Which of 11 crystals of space group Imm2 that contain nitrogen has a band gap of 0.87 eV, within 0.04 eV? To answer this, I calculated the band gap of one candidate after another with r2SCAN in VASP 6.6.1. I used the already known mean atomic masses of the candidates, collected in the following table.

```json
[
  {"candidate": "YScAlN3", "mean atomic mass (u)": 33.81},
  {"candidate": "YScBN3", "mean atomic mass (u)": 31.12},
  {"candidate": "Zr3HfNbC3N2", "mean atomic mass (u)": 60.91},
  {"candidate": "Ti2WMoCN", "mean atomic mass (u)": 66.92},
  {"candidate": "YScGaN3", "mean atomic mass (u)": 40.93},
  {"candidate": "Ga3P2N", "mean atomic mass (u)": 47.52},
  {"candidate": "La2Sc2Ga2InN7", "mean atomic mass (u)": 51.43},
  {"candidate": "Ti2VW3N6", "mean atomic mass (u)": 65.19},
  {"candidate": "Al3P2N", "mean atomic mass (u)": 26.15},
  {"candidate": "LuScAlN3", "mean atomic mass (u)": 48.15},
  {"candidate": "Ga2In3AsN4", "mean atomic mass (u)": 61.49}
]
```

Earlier results for crystals of space group Imm2 that contain nitrogen show that those with a higher mean atomic mass mostly have a smaller band gap. I used this to guide the choice of the next candidate.

The first candidate is Ti2WMoCN, whose band gap comes out as 0.00 eV. To raise the result, I turned to YScGaN3, which has a lower mean atomic mass of 40.93 u. Its result is 1.36 eV. The last two results, joined by a straight line, point to a mean atomic mass of about 50.29 u. Among those left, La2Sc2Ga2InN7 is closest, at 51.43 u. It yields 0.88 eV. This crystal is therefore the one I was looking for.